# Memo: pressure needed to reach a target volume per atom for Ga2PN (R3m)

This memo reports a search for the pressure at which Ga2PN (R3m) has a volume per atom of 14.9 Å³, to within 0.1 Å³. All runs use PET-MAD-S 1.6 in UPET 0.3.1. Only the following settings can be checked: 0, 3, 6, 9 and 12 GPa.

The first run, at 0 GPa, gives 15.6 Å³.

At this stage the value is too high. Given that pressure lowers the volume per atom, 6 GPa is the setting to try. It returns 14.9 Å³. With 14.9 Å³ at 6 GPa, the target is reached in two runs.